The aim is to find the biaxial strain in the (11-20) plane at which the minimum direct gap of AlInO3 (R3c) equals 2.227 eV to within 0.020 eV. Calculations were performed with PBEsol in GPAW 26.7.0. The computed settings are restricted to 0, +1.5, +3 and +4.5 %.

The initial calculation at 0 % yields 2.450 eV. A value that is too high at the very end of the range leaves only the settings on one side to be tried, and the search accordingly moved to +1.5 %, where the result was 2.352 eV. A linear estimate based on the last two runs gives about +3.4 %. Of the available settings, +3 % is closest. It yields 2.238 eV. This is within the tolerance, and the search ends after three runs.